## MgZnCd2Te4 (I-4): finding the share of Te replaced by S that gives the wanted lattice parameter c

This page records a search for the share of Te replaced by S that brings the lattice parameter c of MgZnCd2Te4 (I-4) to 11.617 Å (tolerance 0.070 Å), using PBEsol in VASP 6.6.1. Runs are possible at 0, 25, 50, 75 and 100 % and at no other settings.

Starting at 0 %, I get 12.755 Å. The next run uses 25 % and gives 12.341 Å. I chose it because the first run, made at the extreme setting, gave a result that was too high, so only settings on one side were left. Drawing a straight line through the last two results puts the target near 69 %. So next is 75 %, giving 11.599 Å. The target of 11.617 Å is met within the tolerance, and the search stops.